We screen 12 crystals that contain chlorine for a band gap of 3.032 eV, within 0.200 eV, calculating one candidate after another with PBEsol in VASP 6.6.1.

From earlier calculations, the candidates have the following formation energies.

| candidate | structure | formation energy (eV/atom) |
|---|---|---|
| CaCl2 | Pbcn | -2.4455 |
| AgBi2S3Cl | P2_1/m | -0.4568 |
| K4I3Cl | Pm-3m | -1.6784 |
| NaAgCl2 | P3m1 | -1.1213 |
| CsGeBrCl2 | P4/mmm | -1.3402 |
| Ca2Hf2SnCl5 | Immm | -1.4048 |
| Li6ZnCl8 | Fm-3m | -1.7309 |
| Cs2Pb2I3Cl3 | Pmmm | -1.3410 |
| CsRbAgAuCl6 | F-43m | -1.0944 |
| Mg2PCl | P-6m2 | -0.9459 |
| Zn3Bi2S2Cl8 | C2/m | -0.8936 |
| Cs2Cu2Br3Cl3 | Cm | -1.1001 |

In crystals that contain chlorine, earlier results link a higher formation energy mostly to a smaller band gap. This trend guides which candidate comes next.

The band gap of Ca2Hf2SnCl5, the first candidate, comes out as 0.000 eV. To raise the result, CaCl2 is chosen for its lower formation energy of -2.4455 eV/atom. It gives 5.536 eV. This is too high, so a crystal with a higher formation energy is next: Li6ZnCl8, at -1.7309 eV/atom. It gives 4.419 eV. The value is above the target. A candidate with a higher formation energy, K4I3Cl at -1.6784 eV/atom, gives 4.039 eV. After four runs, the search ends without a match. The results so far and the rule guiding the search place the wanted formation energy between -1.6784 eV/atom and -1.4048 eV/atom, and no untried candidate falls in that range. The closest result was that of K4I3Cl, at 4.039 eV.